## Biaxial strain in the (100) plane as a route to a target density in Ag2AuBi2 (Cmce)

For Ag2AuBi2 (Cmce), we seek the biaxial strain in the (100) plane at which the density comes to 11.53 g/cm³ within 0.02 g/cm³, using r2SCAN calculations in VASP. Calculations are available only at -2.4, -1.2, 0, +1.2 and +2.4 %, so the answer must be chosen from these settings.

The first run, at 0 %, gives 11.71 g/cm³.
Because stretching a crystal usually lowers its density, a value that is too high calls for a move to +1.2 %. That setting gives 11.63 g/cm³.
From a linear estimate based on the last two runs, the target should lie near +2.7 %. The run at +2.4 %, the nearest available setting, gives 11.53 g/cm³.
This meets the target of 11.53 g/cm³ within the tolerance, and no further runs are needed.